## Adjusting the share of As replaced by P to obtain the required lattice parameter b in Al3Ga2InAs6 (Cm)

This section determines, by PET-OMAD-S calculations in UPET, the share of As replaced by P that brings the lattice parameter b of Al3Ga2InAs6 (Cm) to 6.8990 Å with a tolerance of 0.0100 Å. Only the settings 0, 33.3, 50, 75 and 100 % are available for these runs.

Run one is made at 100 % and gives 6.7705 Å. Next is 75 %, which gives 6.8293 Å. It was chosen because the first run, at an extreme of the range, gave a value below the target, so only one side of the range was left to search. A straight line through the last two runs reaches the target at about 45 %. The nearest available setting is 50 %, which gives 6.8991 Å. The result is within tolerance, which concludes the search.